A maximum atomic spin moment of 1.198 μB, to within 0.090 μB, is sought among 9 crystals that contain tungsten. Each candidate in turn is calculated with PW91 in GPAW. The geometries were taken from an earlier relaxation with PBEsol.

The table below gives the density of states near the Fermi level of each candidate, taken from earlier calculations.

| candidate | structure | DOS within 0.2 eV of the Fermi level (states/eV per atom) |
|---|---|---|
| Al5CoW2 | P4/mmm | 0.408 |
| TaCo4Ir2W | Amm2 | 0.756 |
| MnW | Cmmm | 0.867 |
| Co2W | I4/mmm | 1.424 |
| Zn2FeW | P4/mmm | 0.484 |
| MnW | CsCl type | 1.498 |
| Co3Ru2W | P3m1 | 1.152 |
| MnWO4 | Cmmm | 0.338 |
| Co4Ir2WMo | Amm2 | 0.775 |

For crystals that contain tungsten, previous results indicate that the density of states near the Fermi level and the maximum atomic spin moment tend to move in opposite directions, a higher density of states near the Fermi level mostly accompanying a smaller maximum atomic spin moment. The next candidate is chosen with this in mind.

The first candidate is MnWO4, with a maximum atomic spin moment of 3.617 μB. This is too high, so the next candidate has a higher density of states near the Fermi level: Co3Ru2W, with 1.152 states/eV per atom. It gives 1.240 μB. This crystal matches the target within the tolerance and is the one sought.